The question is which of 12 crystals that contain aluminium has a band gap of 2.305 eV, within 0.200 eV. The band gap is calculated for one candidate at a time with PBEsol0 in VASP. Structural relaxation was done separately with PBEsol, and the relaxed structures were used as input.

The mean atomic mass is already known for every candidate and is listed below.

```
candidate,structure,mean atomic mass (u)
Al2In6Sb7As,Cm,104
ScAl2N3,P3m1,23
ScAlInN3,P3m1,38
Li2AlCoO4,C2/m,20
Al4Sb2AsP,P-42m,57
AlGaO3,R32,29
Al2Ga4As3P3,P1,54
YScAl2N4,Pmm2,30
ScAlMgO4,R3m,23
AlN,wurtzite,20
AlAgCl4,P-42c,46
Al7InSb7As,Cm,77
```

For crystals that contain aluminium, earlier results show that a higher mean atomic mass mostly goes with a smaller band gap. This was used to guide the choice.

The search begins with AlGaO3. Its band gap comes out as 6.587 eV. The value is too high. A candidate with a higher mean atomic mass, Al7InSb7As at 77 u, was calculated next and yields 2.358 eV. The result lies within tolerance, so this is the crystal being searched for.